# The formation energy across crystals of three elements and the search for a match

Using PBEsol in CP2K 2026.2, we went through 10 crystals of three elements one candidate at a time, looking for one with a formation energy of -0.681 eV/atom, within 0.070 eV/atom.

The following table collects the mean nearest-neighbour distance for each candidate, as obtained in earlier calculations.

| candidate | mean nearest-neighbour distance (Å) |
|---|---|
| Na2HgSn (F-43m) | 3.17 |
| Si3SnO8 (P3) | 1.65 |
| GaInO3 (R32) | 2.04 |
| W2MoO9 (Cmmm) | 1.90 |
| Ti2ZnPt (P4/mmm) | 2.71 |
| K2SeBr6 (Fm-3m) | 2.83 |
| Na5Sr2Bi3 (I4/mmm) | 3.36 |
| PdPtSi (half-Heusler) | 2.46 |
| Ge3SnS4 (Cmmm) | 2.72 |
| RbAg3Cl4 (Pm-3m) | 2.88 |

For crystals of three elements, earlier results indicate that the formation energy is mostly higher where the mean nearest-neighbour distance is larger. We rely on this when choosing candidates.

1. The first candidate is K2SeBr6, with a formation energy of -1.106 eV/atom.
2. The result falls short of the target, which points to a larger mean nearest-neighbour distance. We therefore take Na5Sr2Bi3 (3.36 Å) and obtain -0.477 eV/atom.
3. The last two results, joined by a straight line, suggest a mean nearest-neighbour distance of about 3.19 Å. Among the remaining crystals, Na2HgSn with 3.17 Å is closest. Its result is -0.208 eV/atom.
4. The result for Na2HgSn moved away from the target, against the rule of thumb, so the mean nearest-neighbour distance is not all that matters here. We continue the search. To bring the result down, we pick a crystal with a smaller mean nearest-neighbour distance, namely RbAg3Cl4 (2.88 Å), and obtain -0.722 eV/atom.

This is within the tolerance of the target value, so this crystal is the one we were looking for, found after four runs.